# Matching a required electron affinity among sheets that contain selenium

Here the task is to find, among 10 sheets that contain selenium, a crystal with an electron affinity of 3.8 eV, within 0.1 eV. The electron affinity is calculated in Quantum ESPRESSO 7.5 with PBE, candidate by candidate. The crystal structures had been relaxed beforehand with PBE+D3(BJ). The table below lists the band gap of each candidate, taken from calculations made earlier.

| candidate | form | band gap (eV) |
|---|---|---|
| MoSeS | 4 layers | 0.7 |
| WMoSe4 | 2 layers | 1.2 |
| HfSeS | 2 layers | 0.7 |
| BiSbTeSe2 | 3 layers | 0.5 |
| ZrTeSe | 3 layers | 0.3 |
| PtSe2 | single layer | 1.3 |
| WSe2 | 3 layers | 1.1 |
| InSe | 3 layers | 0.8 |
| MnBi2Te2Se2 | single layer | 0.5 |
| Bi2Se3 | single layer | 1.0 |

Since earlier results for sheets that contain selenium mostly pair a larger band gap with a smaller electron affinity, the candidates are chosen accordingly.

The search starts with ZrTeSe, which gives 5.2 eV.

To bring the value down, a crystal with a larger band gap is needed. WMoSe4, with 1.2 eV, gives 3.8 eV.

The value matches 3.8 eV within the tolerance, so this is the crystal sought.